Question: which of 13 crystals of space group Cm that contain gallium has a formation energy of -0.19 eV/atom, within 0.01 eV/atom? The formation energy is calculated for one candidate at a time, with PBEsol in GPAW 26.7.0.

Known volume per atom values for the candidates, from earlier calculations:

| candidate | volume per atom (Å³) |
|---|---|
| Ga3In3Sb4As2 | 29.304 |
| AlGa3Sb4 | 28.690 |
| GaIn3Sb3As | 31.157 |
| Ga4GeSb2Te | 27.659 |
| AlGa2InSb4 | 30.062 |
| CsRbGa6 | 25.186 |
| Ga4In2As3P3 | 23.260 |
| Ga5InSb3As3 | 26.542 |
| GaCuHg2Se3S | 24.298 |
| AlGa2Sb3 | 28.727 |
| AlGaSeS2 | 19.811 |
| GaTlTeSe | 28.676 |
| ZrTaNbGa9 | 15.953 |

Among crystals of space group Cm that contain gallium, a larger volume per atom mostly goes with a higher formation energy, according to earlier results. The choice follows this. Starting with Ga4GeSb2Te, the formation energy comes out at -0.11 eV/atom. Since the value is too high, a crystal with a smaller volume per atom is chosen next. This is CsRbGa6, with 25.186 Å³, and it gives -0.18 eV/atom. This is the crystal that was looked for, so the search stops here.